**A crystal with a set ionisation energy among films that contain oxygen**

Among 11 films that contain oxygen, one with an ionisation energy of 5.290 eV, within 0.090 eV, is sought. Each candidate gets a separate LDA calculation in Quantum ESPRESSO 7.5.

The table lists the band gap for each candidate, taken from earlier calculations.

```
candidate         crystal structure    film  band gap (eV)
GaCuO2(10-10)              P6_3/mmc   5.1 Å            0.9
Li3AlGa2O6(100)                C2/m   8.6 Å            2.2
AlGaO3(100)                    C2/m  17.3 Å            3.3
Li2NbBiO6(11-20)                R-3   5.1 Å            1.2
Al2GaInO6(10-10)              P-3m1  10.9 Å            1.7
CdSnO3(0001)                    R-3  19.7 Å            1.4
HfO2(110)                    rutile   6.8 Å            4.0
SrTiO3(100)                  I4/mcm  10.9 Å            2.6
Hf3TiO8(010)                   Immm  10.0 Å            2.2
BaSrCuO3(010)                  Imm2   8.0 Å            0.8
LaTaO4(001)                  P2_1/c   3.8 Å            4.3
```

The choice draws on earlier results for films that contain oxygen: there, a larger band gap usually comes with a higher ionisation energy.

First calculated is AlGaO3(100): 7.059 eV. The value exceeds the target, which points to a smaller band gap. CdSnO3(0001), with 1.4 eV, gives 6.667 eV. A smaller band gap should lower the result, so BaSrCuO3(010) (0.8 eV) follows and gives 3.638 eV. A straight line through the last two results puts the target at a band gap of about 1.1 eV. Of the remaining candidates, Li2NbBiO6(11-20) comes nearest, at 1.2 eV, and gives 7.038 eV. A linear estimate gives a band gap of about 1.0 eV for the target. Among those left, GaCuO2(10-10) with 0.9 eV is closest, and its value is 5.309 eV. The search ends here. This crystal meets the target of 5.290 eV.